At which strain along [010] under uniaxial stress does TiW (Cmmm) reach a Fermi velocity of 4.022 ×10⁵ m/s, to within 0.005 ×10⁵ m/s? This is settled by PBE calculations run in CP2K. Only -3, -1.5, 0, +1.5 and +3 % are available as settings for the runs.

Run 1, at 0 %, comes out at 4.008 ×10⁵ m/s.

This falls short of the target, but a single result does not fix the direction, so the second calculation is placed at +1.5 %. It comes out at 4.025 ×10⁵ m/s.

Close enough to 4.022 ×10⁵ m/s. Done after two runs.